The task is to find the share of Te replaced by S that gives Mg3CdTe3Se (Pmm2) a Debye temperature of 202.2 K. The result may differ from the target by 4.0 K. Each run uses PBEsol in VASP. The available settings are limited to 0, 33.3, 66.7 and 100 %.

The first run is at 0 %. It gives 183.2 K. The first run was made at a setting at one end of the range, and its value was too low, so only settings on one side remain. The next run therefore uses 33.3 %, which gives 203.7 K. The result falls inside the tolerance. The search is complete. Between the runs, the value would be exactly 202.2 K at about 30.9 %, by interpolation.